**Determination of the share of Ag replaced by In yielding a specified lattice parameter c for Ag (hcp)**

A lattice parameter c of 5.049 Å, within 0.030 Å, was sought for Ag (hcp) by varying the share of Ag replaced by In. All runs were performed with HSE06 in the unnamed code. Runs are restricted to the settings 0, 37.5, 50 and 87.5 %.

Initially, a value of 4.785 Å was obtained at 37.5 %. As the value was too low and the direction of change was not yet known, a second run was made at 50 %. It gave 5.064 Å. As this falls within the tolerance, no further settings were examined. Interpolation between the runs places exactly 5.049 Å at about 49.3 %.